Which of these 12 phosphorus-doped crystals reaches a gap between filled and empty levels of 1.870 eV, to within 0.080 eV? Candidates were calculated one by one, HSE06 in the unnamed code. Known distances to the site's neighbours from earlier calculations, per candidate:

```
candidate  crystal structure                     defect  mean distance to neighbours (Å)
Ga4GeO8                 C2/m  P-doped, cell of 39 atoms                           2.2818
TiFe4Si3              P4/mmm  P-doped, cell of 32 atoms                           2.3331
CaMoO4                I4_1/a  P-doped, cell of 24 atoms                           2.2305
AgSbS                   Pnma  P-doped, cell of 24 atoms                           2.4470
LaGaS2O                 Pbcm  P-doped, cell of 40 atoms                           2.2645
Li2O                    Pnma  P-doped, cell of 48 atoms                           2.3381
Ca2Ta2O7               Fd-3m  P-doped, cell of 44 atoms                           2.3814
ZnGeO3                   R3c  P-doped, cell of 40 atoms                           2.1972
ZnGaNO                Pca2_1  P-doped, cell of 32 atoms                           2.2370
GaInTe2               I4/mcm  P-doped, cell of 32 atoms                           2.3724
AgInTe2                I-42d  P-doped, cell of 32 atoms                           2.4881
BaO                NiAs type  P-doped, cell of 48 atoms                           3.0305
```

For phosphorus-doped crystals, previous results show a trend: larger distance to the site's neighbours, mostly smaller gap between filled and empty levels. The choice of candidates follows it.

P-doped GaInTe2 first: 0.000 eV.

That is below target. Next is P-doped ZnGeO3, with a smaller distance to the site's neighbours of 2.1972 Å. Result: 1.899 eV.

This crystal meets the target within the tolerance. Total: two runs.